For AlInAs2 (P-4m2), the question was which biaxial strain in the (001) plane would bring the volume per atom to 25.453 Å³, within 0.020 Å³. Runs with PET-MAD-S 1.6+D3(BJ) in UPET 0.3.1 were made to settle it. The available settings were 0, +0.75, +1.5 and +2.25 %, and no calculations were made between or beyond them.

We began at 0 % and obtained 25.136 Å³.

At this stage the value was too low. It is known that stretching a crystal usually gives it more volume. The search therefore continued with +1.5 %, and the result was 25.459 Å³. This was within the tolerance of the target, and the search ended after two runs.